The aim here is to find the biaxial strain in the (110) plane at which KMgF3 (cubic perovskite) has an in-plane stress of 0.7 GPa to within 0.1 GPa. We address this with PBE in VASP. Runs are available at -1, -0.5, +0.5 and +1 % and at no other settings.

A first run at +1 % returns 1.4 GPa. The value so far is too high. Since more stretching needs more tensile stress, the next run moved to -0.5 %, which gave -0.7 GPa.

The linear estimate based on the last two runs is about +0.50 %. Running at +0.5 %, the nearest setting on offer, gives 0.7 GPa. This is close enough to 0.7 GPa to satisfy the tolerance, and the search stops at this point.